Candidates: 13 films with (001) faces that contain silicon. Wanted: a work function of 4.15 eV, tolerance 0.03 eV. The work function is computed candidate by candidate with PBE in VASP. Known mean nearest-neighbour distances from earlier calculations, listed by candidate:

```
candidate,crystal structure,film,mean nearest-neighbour distance (Å)
HfSi(001),Pnma,5.2 Å,2.5591
NiRuSiGe(001),P2_1,4.8 Å,2.3326
Co2SiGe(001),P2_1,4.5 Å,2.2925
Ni2SiGe(001),P2_1,4.7 Å,2.3558
TiTa2Si4Ge2(001),C222,13.4 Å,2.5943
CePtSi2(001),Cmcm,4.2 Å,2.5896
PtRuSiGe(001),P2_1,14.8 Å,2.3995
CoSi(001),P2_13,8.9 Å,2.3102
ZrSi(001),Cmcm,13.2 Å,2.5826
Ni3Si2Ge(001),–,"8 Å, Ge at the surface",2.2974
TiTa2Si6(001),C222,13.2 Å,2.5784
CoPdSi2(001),P2_1,14.0 Å,2.3493
W2Si3Ge(001),Imma,4.0 Å,2.5197
```

The search relies on earlier results for films with (001) faces that contain silicon. In these, the work function is mostly smaller where the mean nearest-neighbour distance is larger.

Candidate 1 is NiRuSiGe(001). The calculated work function is 4.78 eV.

Too high. So the next pick has a larger mean nearest-neighbour distance. HfSi(001), with 2.5591 Å, gives 4.15 eV.

This crystal fits. The search is complete after two runs.